The question addressed here is which of 15 crystals of two elements has a Debye temperature of 442.16 K, within 10.00 K. The Debye temperature is calculated for one candidate at a time with PET-OMAD-S in UPET 0.3.1. The volumes per atom of the candidates are known from previous calculations and are given below.

| candidate | structure | volume per atom (Å³) |
|---|---|---|
| SrPb | Cmcm | 35.4 |
| MgSe | wurtzite | 26.1 |
| BaPt2 | cubic Laves | 20.6 |
| PtRh3 | Cu3Au type | 13.8 |
| SrP | P-62m | 27.5 |
| BaSi2 | P6/mmm | 24.4 |
| PdSi2 | fluorite | 15.9 |
| V3Ge | Pm-3n | 13.0 |
| InAs | rock salt | 22.6 |
| SiGe | P-3m1 | 21.2 |
| MgTe | rock salt | 25.7 |
| CdS | wurtzite | 24.8 |
| GeO2 | rutile | 9.4 |
| CdS | P6_3mc | 24.7 |
| PdIr | Pmmm | 14.2 |

Earlier results for crystals of two elements show that those with a larger volume per atom mostly have a lower Debye temperature, and this tendency guides the choice of candidates. Starting with PdIr, the calculated Debye temperature amounts to 365.48 K. As the result is too low, GeO2 is chosen next, its volume per atom of 9.4 Å³ being smaller. It produces 715.23 K. According to a straight line through the two most recent results, the target corresponds to a volume per atom of about 13.1 Å³. The candidate closest to this value is V3Ge, with 13.0 Å³, and it produces 443.76 K. This crystal is therefore the one sought, and the search concludes.